Choosing the strain along [110] under uniaxial stress that gives NaF (rock salt) a target minimum direct gap

Using Quantum ESPRESSO and r2SCAN, we search for the strain along [110] under uniaxial stress at which NaF (rock salt) reaches a minimum direct gap of 6.926 eV within 0.005 eV. These values were computed on structures relaxed beforehand with PBE. Calculations are available only at the following settings: -2, -1, 0, +1 and +2 %.

At 0 %, the first result is 6.968 eV.

One run cannot show whether to increase or decrease the setting, and the value is too high. At -1 % we obtain 6.977 eV.

Wrong direction, then. A run at +1 %, on the opposite side, gives 6.923 eV.

Since this result is within the tolerance of the target, no further run is needed.

Between the runs, an interpolation puts exactly 6.926 eV at roughly +0.93 %.